Problem: which of 8 crystals that contain tellurium has an effective hole mass of 0.502 mₑ, within 0.010 mₑ? We calculate the effective hole mass one candidate at a time, with PBE in VASP.

The table lists the band gap of each candidate. These values come from earlier calculations.

```
candidate,structure,band gap (eV)
Zn2Cd2TeSe3,Fmm2,0.605
La2CdP2Te,P-6m2,1.176
MgZnCdHgTe4,I-4,0.673
Sc3CuTe2S3,P-62m,0.923
Mg6TeSe2S3,P3m1,1.373
Cd3Pb3Te4Se2,P3m1,0.597
Cd4Te3Se,Cm,0.388
Y2Te2Se,P-6m2,0.617
```

Earlier results for crystals that contain tellurium show a trend. Those with a larger band gap mostly have a larger effective hole mass. We use this to guide the choice. The search begins with Cd4Te3Se, which gives 0.145 mₑ. We are below the target. We therefore move to a larger band gap. The candidate La2CdP2Te has 1.176 eV and gives 0.498 mₑ. The value 0.498 mₑ for La2CdP2Te lies within the tolerance. So La2CdP2Te is the answer, found after two runs.